### Strain along [010] under uniaxial stress required for a target volume per atom in GaIn3SbP3 (Pm)

Search over strain along [010] under uniaxial stress for GaIn3SbP3 (Pm). Goal: volume per atom 25.67 Å³ ± 0.01 Å³. Each run uses LDA in CP2K. Runs are available only at -1, -0.5, 0, +0.5 and +1 %.

At 0 % the result is 25.62 Å³.

Stretching a crystal usually gives it more volume. With the value too low, the next run uses +0.5 % and gives 25.67 Å³. This meets the target of 25.67 Å³ within tolerance, so no further runs are needed.